## Search among crystals that contain magnesium for a target minimum direct gap

Which of 11 crystals that contain magnesium has a minimum direct gap of 1.214 eV, within 0.050 eV? The search answers this by calculating one candidate at a time with PBEsol in SIESTA. The mean nearest-neighbour distance of each candidate is known from earlier calculations. The table lists these values.

| candidate | mean nearest-neighbour distance (Å) |
|---|---|
| KMgAs (P4/nmm) | 2.97 |
| MgSnSe2 (R-3m) | 2.84 |
| Mg2ZnCd2Te5 (R3m) | 2.74 |
| Mg4Te2SeS (Cm) | 2.58 |
| MgCdSeS (P3m1) | 2.52 |
| MgSiSb2 (Pna2_1) | 2.64 |
| MgZnHg2Te4 (Pmm2) | 2.74 |
| Mg2AlAuTe4 (I-42m) | 2.70 |
| MgPb2S3 (P-3m1) | 2.81 |
| MgZn4O5 (C2/m) | 2.12 |
| Mg2Zn2Se3S (P3m1) | 2.46 |

For crystals that contain magnesium, earlier results link mean nearest-neighbour distance and minimum direct gap. A higher value of one mostly comes with a lower value of the other. The choice of candidates follows this.

The search starts with MgZnHg2Te4. The result is 0.472 eV. This is below the target. The next crystal is Mg2Zn2Se3S, whose mean nearest-neighbour distance of 2.46 Å is smaller. It gives 1.922 eV. The last two results define a straight line. It reaches the target at a mean nearest-neighbour distance of about 2.60 Å. Mg4Te2SeS is nearest among those left, at 2.58 Å, and it gives 1.584 eV. The straight line through the last two results points to a mean nearest-neighbour distance of about 2.71 Å. The next candidate is Mg2AlAuTe4, at 2.70 Å. Its value is 1.244 eV. The result matches the target of 1.214 eV within the tolerance. The search ends with this crystal.